# Target bulk modulus: a search among crystals of space group P-6m2 that contain oxygen

Among 8 crystals of space group P-6m2 that contain oxygen, we want one whose bulk modulus is 80 GPa, within 3 GPa. The bulk modulus is calculated for each candidate in turn, with PBE in CP2K. Here is the mean nearest-neighbour distance of each candidate, taken from earlier calculations:

| candidate | mean nearest-neighbour distance (Å) |
|---|---|
| BaCaO2 | 2.5803 |
| LaScO3 | 2.2372 |
| SrCaO2 | 2.5013 |
| LuGaIn2O6 | 2.0966 |
| Y2Te2O | 2.7380 |
| LaScIn2O6 | 2.1982 |
| CaZnO2 | 2.1928 |
| ScGaIn2O6 | 2.0630 |

The choice is guided by earlier results for crystals of space group P-6m2 that contain oxygen, where a larger mean nearest-neighbour distance usually came with a lower bulk modulus.

1. Our first run is on Y2Te2O, which gives 60 GPa.
2. The result is below target, so a smaller mean nearest-neighbour distance is called for. BaCaO2 has 2.5803 Å and comes out at 78 GPa.

This is the crystal we were looking for, so the search stops after two runs.